Target volume per atom for ScAl2InO6 (P2_1/c): a search over biaxial strain in the (001) plane

Using r2SCAN in the unnamed plane-wave code, I look for the biaxial strain in the (001) plane at which ScAl2InO6 (P2_1/c) reaches a volume per atom of 10.83 Å³, within 0.02 Å³. The settings I can compute are limited to -1, -0.5, 0, +0.5 and +1 %.

I start at 0 % and obtain 10.90 Å³. My current result is too high, and stretching a crystal usually gives it more volume. I therefore chose -1 % and obtained 10.74 Å³. Drawing a straight line through the last two results puts the target near -0.44 %. At -0.5 %, the nearest setting, I obtain 10.82 Å³. That is within the tolerance, so the search ends here.